### Finding the biaxial strain in the (001) plane for a set mean nearest-neighbour distance in CaIn2Si2 (P4mm)

The task is to find the biaxial strain in the (001) plane that brings the mean nearest-neighbour distance of CaIn2Si2 (P4mm) to 2.7777 Å, within 0.0008 Å. Each run uses AM05 in Quantum ESPRESSO. Runs are possible at -1, 0, +1 and +2 % only.

The initial setting is +1 %, and the result is 2.7879 Å. The value so far is too high. Since stretching a crystal usually moves its atoms apart, the search moves to -1 %, which gives 2.7772 Å. This lies within the tolerance, so the search stops here.